The aim here is to find the pressure at which NbAlO4 (P2_1/c) attains a lattice parameter c of 4.8875 Å, to within 0.0030 Å. The answer comes from calculations with MACE-MPA-0, run in MACE 0.3.16. Calculations are available only at the following settings: 0, 3, 6 and 9 GPa.

The first run, at 0 GPa, gives 4.9083 Å. It is well established that pressure usually shortens the lattice parameters. As the current result was too high, the setting 6 GPa was the sensible next choice, and it returned 4.8686 Å. A straight line through the last two runs reaches the target at about 3.1 GPa. The nearest available setting is 3 GPa, which gives 4.8874 Å. This meets the target within the tolerance, and three runs were needed in all.